### GeSnPb5C5 (Cm) and biaxial strain in the (001) plane: a step-by-step search for a wanted mean nearest-neighbour distance

Our question is at what biaxial strain in the (001) plane the mean nearest-neighbour distance of GeSnPb5C5 (Cm) reaches 2.333 Å, allowing a tolerance of 0.001 Å. To answer it, we run calculations with PBE+D3 in CP2K. Only 0, +1, +2 and +3 % are available as settings for the runs, and any answer must be chosen from among them.

Our first calculation, at 0 %, yields 2.311 Å. With a value that is too low, we can use what physics tells us to pick the next setting. In this case stretching a crystal usually moves its atoms apart, which points toward +2 %, and that setting gives 2.333 Å. This is close enough to 2.333 Å to count as a match, so no further runs are needed. In total we made two runs.